Setting the volume per atom of AlGaInAs3 (Pm) by share of As replaced by Sb

The question is at which share of As replaced by Sb the volume per atom of AlGaInAs3 (Pm) reaches 30.91 Å³, within 0.30 Å³. I answered it with PBEsol calculations in VASP 6.6.1. At the moment the only settings I can compute are 0, 33.3, 66.7, 83.3 and 100 %.

At 83.3 %, the first result is 29.70 Å³. The value is below the target. With a single run the direction is unclear, so I tried 33.3 %. That gives 26.55 Å³. That step went the wrong way. So I tried 100 %, on the other side. It gives 30.74 Å³. This is close enough to 30.91 Å³. The search ends after three runs.